## Worked example: the share of Se replaced by S at which PbSe (rock salt) reaches a given Debye temperature

We wish to know the share of Se replaced by S at which the Debye temperature of PbSe (rock salt) comes to 200.80 K, give or take 1.00 K. Calculations with PBE, carried out in VASP, will settle the question. The settings at which a run can be made are 0, 25, 50, 75 and 100 %, and none besides.

A first calculation at 50 % yields 207.06 K. Since the result is too high and its trend is not yet known, a second calculation is carried out at 100 %, giving 221.82 K. A linear estimate from the last two runs puts the target at roughly 29 %. The nearest setting we can use is 25 %, and there the result is 200.36 K. That result is close enough to the target of 200.80 K, and the search ends after three runs.